For W2Mo2SeS7 (P3m1), we look for the biaxial strain in the (0001) plane that gives a minimum direct gap of 2.11 eV (within 0.01 eV). Calculations with HSE06@PBE in GPAW 26.7.0 will tell us. A note on structures. These were relaxed with PBE+D3(BJ) before the calculations here. The answer must come from the settings we can actually run. Those are -1.5, -1, -0.5 and 0 %, and only those.

Run one, at -1 %, gives 2.21 eV. Too high. We need a second point to see which way the value moves. At -1.5 % it is 2.30 eV.

Draw a straight line through the last two runs. It reaches the target at about -0.44 %. The nearest available setting is -0.5 %. It gives 2.12 eV. This is within the tolerance, and the search ends. In total we made three runs.